# Finding the share of O replaced by Se at which LuVO4 (I4_1/a) reaches a target lattice parameter c

Target: a lattice parameter c of 11.2397 Å (tolerance 0.0300 Å) for LuVO4 (I4_1/a), to be reached by adjusting the share of O replaced by Se. Method r2SCAN, code unnamed. The choice of setting is restricted to 0, 3.12, 6.25 and 12.5 %.

The search begins at 12.5 %, which gives 11.8982 Å. The value from the first run, taken at a range limit, exceeds the target. The search continues on the one open side with 3.12 %, which gives 11.1439 Å. With the target between the values at 3.12 % and 12.5 %, the next setting is 6.25 %, which lies between the two. The result is 11.2204 Å. That meets the target of 11.2397 Å. Search complete.